Screening crystals that contain indium by minimum direct gap

Our goal is a minimum direct gap of 2.25 eV, within 0.07 eV, among 12 crystals that contain indium. We run r2SCAN in GPAW on one candidate at a time. Before running these calculations, we relaxed all structures with PBE. For every candidate, the mean atomic mass is known beforehand and listed here.

| candidate | structure | mean atomic mass (u) |
|---|---|---|
| AgInTe2 | I-42d | 119.47 |
| GaIn2BiO6 | R3 | 60.43 |
| InS | I4/mcm | 73.44 |
| GaInCu2O4 | P-3m1 | 46.95 |
| ScInCu2O4 | P2/m | 43.86 |
| Al2GaInSb4 | P-42m | 90.69 |
| GaInBi2O6 | P-6m2 | 69.85 |
| In4AsP3 | P-43m | 78.39 |
| ScGaIn2O6 | P-6m2 | 44.03 |
| GaInAsP | R3m | 72.61 |
| ScAlIn2N4 | Cm | 44.70 |
| Al3InB2N6 | P3m1 | 25.12 |

Among crystals that contain indium, a higher mean atomic mass mostly goes with a smaller minimum direct gap, according to earlier results. That helps us decide which candidate to try.

First we calculate AgInTe2 and get 0.42 eV.

We are below the target. The next crystal, GaInBi2O6, has a lower mean atomic mass (69.85 u) and gives 2.24 eV.

This crystal meets the target of 2.25 eV within the tolerance, so we stop after two runs.